I look for the biaxial strain in the (010) plane at which the effective electron mass of Ti2SnPb3O9 (Pmm2) comes to 0.827 mₑ, within 0.005 mₑ, using PBE in CP2K 2026.2. I could only run the calculations at 0, +1.2, +2.4 and +3.6 %.

The first run, at +1.2 %, gives 0.792 mₑ. That is too low, and from one run I cannot tell which way to go, so I make a second run at +2.4 %. It gives 0.825 mₑ. That is close enough to the target of 0.827 mₑ, and the search ends here.